**A crystal with a chosen phonon-limited resistivity at 300 K among crystals that contain aluminium**

The question is which of 10 crystals that contain aluminium has a phonon-limited resistivity at 300 K of 4.16 μΩ cm, to within 0.50 μΩ cm. We answer it with PBEsol calculations in the unnamed code, one candidate at a time. For each candidate, the Fermi velocity is known from earlier calculations and appears in the table below.

```json
[
  {"candidate": "AlCuWMo", "structure": "F-43m", "mean Fermi velocity (×10⁵ m/s)": 5.14},
  {"candidate": "AlCuPt2", "structure": "P3m1", "mean Fermi velocity (×10⁵ m/s)": 6.17},
  {"candidate": "La2AlSi", "structure": "Amm2", "mean Fermi velocity (×10⁵ m/s)": 2.60},
  {"candidate": "TiAlAg2", "structure": "P4mm", "mean Fermi velocity (×10⁵ m/s)": 3.89},
  {"candidate": "Al2Ir", "structure": "P4/mmm", "mean Fermi velocity (×10⁵ m/s)": 8.44},
  {"candidate": "Al2Cu", "structure": "antifluorite", "mean Fermi velocity (×10⁵ m/s)": 11.35},
  {"candidate": "AlCu2Pt", "structure": "P-3m1", "mean Fermi velocity (×10⁵ m/s)": 6.05},
  {"candidate": "AlIr2W", "structure": "P4/mmm", "mean Fermi velocity (×10⁵ m/s)": 7.94},
  {"candidate": "Al2RhIr", "structure": "Heusler", "mean Fermi velocity (×10⁵ m/s)": 4.44},
  {"candidate": "AlGaRu2", "structure": "Heusler", "mean Fermi velocity (×10⁵ m/s)": 5.07}
]
```

We rely on earlier results for crystals that contain aluminium, in which a higher Fermi velocity mostly accompanies a lower phonon-limited resistivity at 300 K, to select among the candidates.

The first candidate, AlCuPt2, gives 6.48 μΩ cm. This is too high, so we turn to a crystal with a higher Fermi velocity: AlIr2W, with 7.94 ×10⁵ m/s, gives 5.77 μΩ cm. The value exceeds the target, and we choose Al2Ir, whose Fermi velocity is higher at 8.44 ×10⁵ m/s. It gives 9.54 μΩ cm. Contrary to the rule of thumb, Al2Ir lands further from the target, which shows that Fermi velocity is not all that counts. The search goes on. Since the result is too high, the next candidate has a higher Fermi velocity. For Al2Cu (11.35 ×10⁵ m/s), we obtain 3.84 μΩ cm. The result identifies this crystal as the one sought.